Among 10 crystals that contain cadmium, a crystal with a longitudinal speed of sound of 5.02 km/s, within 0.08 km/s, was sought. Candidates were calculated one after another using MACE-MPA-0 in MACE 0.3.16. The following values of mean nearest-neighbour distance, one per candidate, came from earlier calculations.

```
candidate           mean nearest-neighbour distance (Å)
Mg3CdO4 (P-43m)                                    2.03
Mg5CdSe4S2 (Cm)                                    2.52
CdIrO3 (Cmcm)                                      2.09
Nb2Cd3As4 (P-43m)                                  2.60
Mg2CdSe2S (Cmc2_1)                                 2.53
ZnCdO2 (P4/mmm)                                    2.29
Cd8Te3Se2S3 (Pm)                                   2.67
MgZn3Cd3O7 (Cm)                                    2.06
Cd5TeSe2S2 (I-4m2)                                 2.66
Zn3CdSe2S2 (Cmm2)                                  2.43
```

Earlier results for crystals that contain cadmium showed that those with a larger mean nearest-neighbour distance mostly had a lower longitudinal speed of sound. This guided the choice of candidates.

1. The first candidate was CdIrO3, with a longitudinal speed of sound of 4.42 km/s.
2. Since the last result fell short of the target, Mg3CdO4 was tried next, as its mean nearest-neighbour distance of 2.03 Å was smaller. It gave 6.05 km/s.
3. The last two results, joined by a straight line, suggested a mean nearest-neighbour distance of about 2.07 Å. The next run was therefore for MgZn3Cd3O7, at 2.06 Å, and gave 5.04 km/s.

This crystal was within the tolerance of the target, and the search ended after three runs.